The task is to find, among 10 crystals of space group P31m, one whose bulk modulus is 63 GPa to within 6 GPa. Each candidate is calculated in turn with PET-OMat-S in UPET 0.3.1. From earlier calculations we already know the volume per atom of every candidate. These values are collected in the following table.

| candidate | volume per atom (Å³) |
|---|---|
| Al3GaB2P6 | 17.52 |
| Cd6Te2SeS3 | 29.99 |
| B6As2PN3 | 9.51 |
| Al5GaP2N4 | 13.73 |
| FeCo3Ni3Pd5 | 13.01 |
| Nb5Mn5Si6 | 14.49 |
| Al3Ga3As2PN3 | 16.68 |
| Ni2Cu3PtIr3 | 13.18 |
| Ga6As3P2N | 20.39 |
| Al3GaB2N6 | 9.10 |

For crystals of space group P31m, earlier results suggest that the bulk modulus tends to be lower when the volume per atom is larger. We let this guide the search.

The first candidate is FeCo3Ni3Pd5, and its bulk modulus comes out as 151 GPa. Since the value is too high, we look for a larger volume per atom. Ga6As3P2N, at 20.39 Å³, gives 74 GPa. This is too high, so we turn to a crystal with a larger volume per atom: Cd6Te2SeS3, with 29.99 Å³. It gives 44 GPa. The last step is to compare the remaining candidates with the range the search now calls for. By the search rule and the results so far, a volume per atom between 20.39 Å³ and 29.99 Å³ is needed to reach 63 GPa. None of the untried candidates has one. With three runs made in total, the search ends, and the closest result belongs to Ga6As3P2N, with 74 GPa.